For Ni2AgAu (Pmm2), the question is which strain along [100] under uniaxial stress gives a density of 12.228 g/cm³, with a tolerance of 0.007 g/cm³. The runs use EAM in LAMMPS. Calculations are available only at -3, -2, -1 and 0 %.

At −3 %, the first calculation gives 12.281 g/cm³. The value found up to this point is too high. Stretching a crystal usually lowers its density, so the search moves to −2 %, where the result is 12.242 g/cm³. Going further in the same direction, the next run is at 0 %, which gives 12.175 g/cm³. Since the target falls between the values at −2 % and 0 %, a run is made at −1 %, which lies in between. It gives 12.207 g/cm³. Neither −2 % nor −1 % gives a result within the tolerance, even though they are neighbours and the target of 12.228 g/cm³ lies between their results. The closer one is −2 %, at 12.242 g/cm³. A straight-line estimate puts the target at about −1.6 %.